Picking a crystal by effective hole mass from crystals that contain sulfur

Target: an effective hole mass of 0.40 mₑ (tolerance 0.01 mₑ) among 11 crystals that contain sulfur. I run PBEsol+D3 in SIESTA on one candidate after another.

From earlier calculations I already have the band gap of each candidate:

| candidate | structure | band gap (eV) |
|---|---|---|
| Sr2Sb2S3O2 | C2/m | 0.9 |
| NaLiS2 | P3m1 | 1.1 |
| Cd5TeSe2S2 | I-4m2 | 0.6 |
| Lu2S3 | R-3c | 2.1 |
| Zn4S3O | Cm | 0.8 |
| In2HgS4 | I-4 | 1.1 |
| Al2SeS | R3m | 1.1 |
| Zn3SeS2 | I-4m2 | 2.1 |
| Al4Te2SeS | P3m1 | 0.7 |
| Mg2HgSe2S | I-4m2 | 1.3 |
| Cd3Te2S | I-4m2 | 0.7 |

Earlier results for crystals that contain sulfur show that those with a larger band gap mostly have a larger effective hole mass. I use this to choose the next candidate.

I begin with Cd3Te2S and get 0.18 mₑ.

Below target, so I go to NaLiS2, with a larger band gap of 1.1 eV, and get 1.24 mₑ.

The linear estimate from the last two results is a band gap of roughly 0.8 eV. The closest remaining candidate is Zn4S3O, at 0.8 eV. Result: 0.40 mₑ.

This is the crystal sought. Search finished after three runs.